**A hunt through crystals of three elements for a given effective electron mass**

The search covers 11 crystals of three elements. The goal is an effective electron mass of 0.51 mₑ, within 0.02 mₑ. One by one, candidates get an LDA calculation in GPAW. The atom positions and cell shapes come from an earlier relaxation with r2SCAN. Earlier calculations supply one number per candidate: its minimum direct gap. The table gives these numbers.

\begin{tabular}{lr}
\hline
candidate & minimum direct gap (eV) \\
\hline
Ga3AlN4 (P3m1) & 2.434 \\
GaAlN2 (Pca2\_1) & 3.138 \\
Si5GeN8 (Cc) & 4.324 \\
BiPO4 (Cmcm) & 3.920 \\
K2IBr (P4/mmm) & 3.650 \\
YGaO3 (P6\_3/mmc) & 2.837 \\
YAlAs2 (P3m1) & 1.180 \\
ZnCd3S4 (Pm) & 0.978 \\
Lu3GaO6 (R3) & 3.693 \\
Al4AsP3 (Amm2) & 1.382 \\
CdPbS2 (P-4m2) & 1.195 \\
\hline
\end{tabular}

The choice follows a trend seen in earlier results for crystals of three elements. In these crystals, the effective electron mass mostly rises with the minimum direct gap. A larger minimum direct gap usually means a larger effective electron mass.

First up is BiPO4, with an effective electron mass of 0.54 mₑ. To bring the value down, we need a smaller minimum direct gap. K2IBr has 3.650 eV and gives 0.34 mₑ. Draw a straight line through the last two points. It reaches the target at a minimum direct gap of roughly 3.879 eV. Lu3GaO6, at 3.693 eV, is the closest match left. It gives 0.36 mₑ. The search has not found the crystal it was after. Its minimum direct gap should be between 3.693 eV and 3.920 eV, judging by the results so far and by the rule that steered the search. None of the candidates not yet tried lies there. The nearest result was for BiPO4, at 0.54 mₑ.